Problem: which of 12 crystals of four elements has an elastic constant C44 of 23 GPa, within 1 GPa? I calculate the elastic constant C44 with Stillinger-Weber in LAMMPS, one candidate at a time.

For each candidate I already know the mean nearest-neighbour distance from earlier calculations:

| candidate | structure | mean nearest-neighbour distance (Å) |
|---|---|---|
| Hg6Te3Se2S | P3m1 | 2.65 |
| Cd6Te3Se2S | P3m1 | 2.65 |
| Cd8Te4Se3S | P3m1 | 2.64 |
| Zn3CdSe3S | R3m | 2.43 |
| Zn2Cd3HgS6 | P3m1 | 2.43 |
| Cd2HgSeS2 | P3m1 | 2.54 |
| Zn6Te3Se2S | P3m1 | 2.50 |
| Zn2CdHgTe4 | R3m | 2.69 |
| Cd4Hg4Te7Se | P3m1 | 2.75 |
| Cd5HgSe4S2 | P3m1 | 2.58 |
| Zn2Cd4Se5S | P3m1 | 2.51 |
| Zn6Te3SeS2 | P31m | 2.45 |

In earlier results for crystals of four elements, the elastic constant C44 is mostly lower when the mean nearest-neighbour distance is larger. This tells me which candidate to try. First I calculate Cd5HgSe4S2: 29 GPa. To bring the value down I need a larger mean nearest-neighbour distance, so I calculate Zn2CdHgTe4 (2.69 Å) and find 15 GPa. I draw a straight line through the last two results. It meets the target at a mean nearest-neighbour distance near 2.63 Å, so I take Cd8Te4Se3S, with 2.64 Å, and get 23 GPa. This crystal meets the requirement, and the search ends.